## Screening of crystals of four elements by Debye temperature

A crystal with a Debye temperature of 259.3 K (tolerance 10.0 K) is sought among 12 crystals of four elements. Each candidate is calculated in turn, using PET-OMAD-S in UPET.

Earlier calculations give the mean nearest-neighbour distance of all candidates. They are collected in the following table.

| candidate | structure | mean nearest-neighbour distance (Å) |
|---|---|---|
| Zr2HfTiN4 | P-6m2 | 2.211 |
| In4SbAs2P | I-42m | 2.609 |
| Li4Zn4As3P | P-43m | 2.500 |
| Cu2BiSbS4 | Pmn2_1 | 2.333 |
| Zn3Be2Hg3S8 | P3m1 | 2.281 |
| Al4SbAsP2 | P-42m | 2.436 |
| ZrHfTiN3 | Imm2 | 2.186 |
| Ga2Tl2Te3Se | Cmcm | 2.748 |
| TiMoCN | R3m | 2.107 |
| GaBSbP | R3m | 2.131 |
| Sc4Ga3PN8 | Pm | 1.922 |
| K2Mg2SbP | Imma | 2.950 |

Earlier results for crystals of four elements show that those with a larger mean nearest-neighbour distance mostly have a lower Debye temperature. This trend, which holds for crystals of four elements, was used to guide the choice.

Starting with Zn3Be2Hg3S8, a Debye temperature of 269.7 K is obtained.

Too high. Next is Cu2BiSbS4, whose mean nearest-neighbour distance is larger (2.333 Å). Result: 251.5 K.

The crystal sought is therefore this one. No further candidates were examined.